I searched for the biaxial strain in the (100) plane at which the calculated band gap of Li2TaNbO6 (C2) equals 5.78 eV within 0.01 eV. All runs used HSE06@PBE in GPAW. All structures had first been relaxed using r2SCAN. Only a fixed set of settings could be run, namely -1, 0, +1 and +2 %.

At 0 %, the first calculation yielded 5.69 eV. The value was too low. Since one run alone does not indicate the direction, a second run followed at +2 %, giving 5.81 eV. Because the target lies between the results for 0 % and +2 %, the next setting was +1 %, giving 5.78 eV. This falls within the tolerance, and the search was complete.